### Selecting among crystals that contain tungsten by formation energy

The goal is a formation energy of -0.3154 eV/atom, within 0.0300 eV/atom, and the candidates are 13 crystals that contain tungsten. Calculations with MACE-MPA-0+D3(BJ) in MACE are done for one candidate at a time. The following table gives the mean nearest-neighbour distance of the candidates, based on earlier calculations.

```
candidate   structure  mean nearest-neighbour distance (Å)
WMoS4              Cm                                2.407
WTeSe             R3m                                2.608
WMoSe2S2           Cm                                2.446
W2Mo2SeS7          Cm                                2.413
W2MoSi6          C222                                2.527
WMo3TeS7         P3m1                                2.437
W3MoTe4Se4         Cm                                2.595
WMo3S8           Imm2                                2.406
Cu2WSe2S2        Fmm2                                2.300
WTeSe          P6_3mc                                2.610
W2TeS3           Imm2                                2.458
W2SeS3         Pmc2_1                                2.426
WSeS             C2/m                                2.447
```

Since earlier results for crystals that contain tungsten mostly pair a larger mean nearest-neighbour distance with a higher formation energy, the mean nearest-neighbour distance of each candidate serves as a guide to its formation energy.

Starting with WMo3TeS7, the calculated formation energy is -0.8624 eV/atom. This is too low, so the next candidate has a larger mean nearest-neighbour distance: WTeSe (P6_3mc), whose mean nearest-neighbour distance is 2.610 Å. It gives -0.3255 eV/atom. This is the crystal the search was looking for.